Using PBE in the unnamed code, we calculate the maximum zone-centre phonon frequency without LO shift of 9 crystals that contain potassium one by one until one reaches 702.79 cm⁻¹, within 20.00 cm⁻¹. Values of the volume per atom for all candidates, known from earlier calculations, are given here.

```
candidate          volume per atom (Å³)
K2SiF6 (Fm-3m)                    15.79
RbKCl2 (P4/mmm)                   35.21
KSbSe2 (P2/c)                     34.62
KNbO3 (P4mm)                      13.46
KYZr2O6 (Amm2)                    14.42
KLaTi2O6 (P4/mmm)                 12.18
K2SiPbTe4 (C2/m)                  34.29
KSrLaTeO6 (F-43m)                 15.43
RbK5S6 (Amm2)                     32.20
```

For crystals that contain potassium, previous results suggest a simple guide: where the volume per atom is larger, the maximum zone-centre phonon frequency without LO shift is mostly lower. The candidates are picked with this in mind. First calculated is KYZr2O6, and the result is 740.51 cm⁻¹. That is too high, so the next candidate has a larger volume per atom: K2SiF6, with 15.79 Å³. It gives 692.42 cm⁻¹. This is close enough to 702.79 cm⁻¹, so this crystal is the answer to the search.